For YNiSb (half-Heusler), the volume per atom depends on the biaxial strain in the (001) plane. The aim is a volume per atom of 19.460 Å³, within 0.050 Å³. We calculate it with PBEsol in VASP. The choice of setting is limited. A run can be made at -3.6, -2.4, -1.2 and 0 % only.

At −2.4 %, the starting point, the value is 19.807 Å³.

The current value is too high. We recall that stretching a crystal usually gives it more volume. This points to −3.6 % as the next setting, and the calculation gives 19.455 Å³.

This lies within the tolerance of the target, so the search ends.

By interpolation, the setting for exactly 19.460 Å³ is about −3.58 %.